At what pressure does SrHfAl2O6 (R32) have a density of 6.871 g/cm³, to within 0.008 g/cm³? I find out with calculations in the unnamed plane-wave code, using PBEsol. I can only run calculations at the following settings: 0, 1.5, 3 and 4.5 GPa.

The run at 0 GPa comes first and gives 6.816 g/cm³. I next try 1.5 GPa, because the current value is too low and pressure raises the density. The run gives 6.870 g/cm³. This result lies close enough to 6.871 g/cm³, and the search ends after two runs.